We sought the pressure at which the volume per atom of InP (wurtzite) reaches 25.49 Å³ within 0.03 Å³, using Vashishta calculations in LAMMPS. Calculations are available only at the following settings: 0, 0.5, 1 and 1.5 GPa.

At 0 GPa, the calculation gives 25.84 Å³. Because pressure lowers the volume per atom, a value that is too high indicates on which side the target lies. The next run was therefore made at 1 GPa and yielded 25.47 Å³. The result is within the tolerance, so no further runs were required. Interpolation between the calculated points places the exact value of 25.49 Å³ near 0.946 GPa.